The biaxial strain in the (100) plane at which the volume per atom of Al4CuIrRu2 (Pmmm) reaches 13.65 Å³ within 0.02 Å³ is sought. It is determined by PBE calculations with GPAW. Calculations can be carried out only at 0, +0.75, +1.5 and +2.25 %.

A first run is made at 0 %, giving 13.53 Å³. It is known that stretching a crystal usually gives it more volume. With the current value too low, +1.5 % was therefore chosen next, and 13.78 Å³ was obtained. Linear estimation from the last two runs gives about +0.72 %. The run is made at +0.75 %, the closest available, with the result 13.65 Å³. Since the target is reached within the tolerance, the search is complete.